The question is at which biaxial strain in the (001) plane the strain normal to the plane of Nb3Mo2CN4 (Amm2) reaches 0.73 %, within 0.10 %. We answer it with SevenNet-0 calculations in SevenNet. Any run has to use one of -1.5, -0.75, +0.75 and +1.5 %. Settings in between are not available.

Run one, at +0.75 %: -0.66 %. So far the result is too low. The physics helps here: a crystal that is stretched in a plane usually gets thinner across it. Following that, we run -1.5 % and obtain 1.46 %. Fit a straight line to the last two results and the target lands at roughly -0.73 %. At -0.75 %, the nearest setting, we get 0.70 %. That is inside the tolerance. No further runs are needed.